The aim is to find, among 12 crystals of space group I4/mmm, one with a density of 4.5 g/cm³ (tolerance 0.2 g/cm³). Each candidate is calculated in turn with PET-OMat-S in UPET. The known mean atomic mass of each candidate:

<table>
<tr><th>candidate</th><th>mean atomic mass (u)</th></tr>
<tr><td>BaSi2</td><td>64</td></tr>
<tr><td>HfCd3</td><td>129</td></tr>
<tr><td>Co2NiSi6</td><td>38</td></tr>
<tr><td>Zr2TaC3</td><td>67</td></tr>
<tr><td>Sc2AgS4</td><td>47</td></tr>
<tr><td>YRu2Ge2</td><td>87</td></tr>
<tr><td>Ba2La2CuO6</td><td>65</td></tr>
<tr><td>Ga2In3</td><td>97</td></tr>
<tr><td>Ba2NbFeO6</td><td>52</td></tr>
<tr><td>ZnBi2</td><td>161</td></tr>
<tr><td>BaZn2P2</td><td>66</td></tr>
<tr><td>SrPd2Ge2</td><td>89</td></tr>
</table>

Among crystals of space group I4/mmm, a higher mean atomic mass has mostly gone with a higher density in earlier results. The choice follows this.

First up is Ga2In3: 6.6 g/cm³. Since the value is too high, we pick BaSi2 with its lower mean atomic mass (64 u) and obtain 4.4 g/cm³. The target, 4.5 g/cm³, is met within tolerance, so the search ends with this crystal after two runs.